## Picking a crystal by its lattice parameter b from crystals of space group P1 that contain chlorine

I look among 11 crystals of space group P1 that contain chlorine for one with a lattice parameter b of 6.2941 Å, within 0.0300 Å. Each candidate is calculated separately with PBE+D3(BJ) in GPAW 26.7.0. The mean atomic mass is known for all candidates. The table below shows it.

```
candidate   mean atomic mass (u)
SbI3Cl3F5                   58.7
YTaBr7Cl                    86.5
ZrHfBr3Cl5                  68.7
Zr2Br3Cl5                   59.9
ZrBr3Cl                     73.3
TaNbBr5Cl3                  78.0
HfTiBrCl7                   55.4
HfTiBr5Cl3                  73.2
ZrHfBr7Cl                   86.4
SbI3Cl7F                    64.1
YTaBr3Cl5                   68.7
```

I choose the candidates using a trend from earlier results: among crystals of space group P1 that contain chlorine, the lattice parameter b is mostly larger where the mean atomic mass is higher.

1. For TaNbBr5Cl3, the first candidate, I get a lattice parameter b of 6.9811 Å.
2. The result is above the target. I therefore choose HfTiBrCl7, with a lower mean atomic mass of 55.4 u, and get 6.3101 Å.

So this crystal is the one I wanted, and I stop here.